# The volume per atom of CuPt (P4/mmm) as a function of pressure

Calculations with PBE, run in GPAW 26.7.0, were set up to find the pressure at which the volume per atom of CuPt (P4/mmm) reached 13.62 Å³, give or take 0.02 Å³. Only a fixed set of settings was available for the simulations: 0, 1.5, 3, 4.5 and 6 GPa.

The search began at 1.5 GPa, which gave 13.83 Å³. With the current value too high, the search drew on a basic fact: pressure lowers the volume per atom. Following it, the next run was made at 4.5 GPa and gave 13.62 Å³. That settled it. The result lay within the tolerance, and two runs had been enough.